We want the density of ZrTiPb2O6 (R3m) to be 8.118 g/cm³, within 0.007 g/cm³. The question is which strain along [0001] under uniaxial stress gives this. Calculations with PET-MAD-S 1.6 in UPET answer it. Calculations are available only at -3, -2, -1 and 0 %.

The first setting is 0 %. The value there is 7.984 g/cm³. The value so far is too low. We know that stretching a crystal usually lowers its density. So the next setting is -1 %, on the side this points to. It gives 8.031 g/cm³.

A straight line through the last two runs reaches the target at about -2.9 %. The nearest setting available is -3 %. It gives 8.120 g/cm³. That is within the tolerance, and no further run is needed.